The aim is to find, among 11 crystals of space group P3m1, a crystal whose mean nearest-neighbour distance comes to 1.9542 Å within 0.0300 Å. The mean nearest-neighbour distance of one candidate at a time is calculated with PET-OMAD-S in UPET 0.3.1.

The following table lists the candidates together with their mean atomic masses, which were available beforehand.

```
candidate	mean atomic mass (u)
AlWCN	59
AlMoN2	38
Y3Ga2InN6	50
AlGePbH	77
Al4Sb3As	69
MgCd2Te2Se	97
HfSi3C4	39
AlAgTe2	98
Au3Bi2Sb	188
Si5Sn	43
In3PN2	67
```

For crystals of space group P3m1, earlier results show that the mean atomic mass and the mean nearest-neighbour distance mostly rise together, with a higher mean atomic mass usually meaning a larger mean nearest-neighbour distance. This pattern guided which candidates were tried.

Calculating Al4Sb3As first yields a mean nearest-neighbour distance of 2.5856 Å. Being above the target, this calls for a lower mean atomic mass. The next candidate is therefore AlMoN2, whose mean atomic mass of 38 u leads to 1.8982 Å. To bring the value up, the search turns to Si5Sn, which has a higher mean atomic mass of 43 u. Its result is 2.3852 Å. Since the value lies above the target, the search moves to a lower mean atomic mass and takes HfSi3C4 (39 u), which yields 1.9318 Å. This crystal is therefore the one the search was looking for, found after four runs.